Target band gap in crystals of four elements

Target: a band gap of 2.293 eV, within 0.100 eV. Candidates: 9 crystals of four elements. Method: optB88-vdW in SIESTA, one candidate at a time. Before these calculations, all structures had been relaxed with PBE. Known mean atomic mass of each candidate:

```
candidate           mean atomic mass (u)
HfTiVN3 (Imm2)                        53
LaNbAl2O7 (Cmcm)                      36
NaLiNb2O6 (R3)                        31
ZrMoCN (R3m)                          53
La2LuAlO6 (P4/mmm)                    58
KNaH2S2 (Pccm)                        21
KTi2BiO6 (P4/mmm)                     44
ZrHf2TiO8 (Pmm2)                      52
ScTaPb2O6 (Fm-3m)                     74
```

Among crystals of four elements, a higher mean atomic mass mostly goes with a smaller band gap. Earlier results show this, and the search uses it. The search begins with LaNbAl2O7, which gives 3.313 eV. Too high. We pick a candidate with a higher mean atomic mass, ZrHf2TiO8 (52 u). The result is 2.307 eV. This crystal meets the target of 2.293 eV. The search ends here.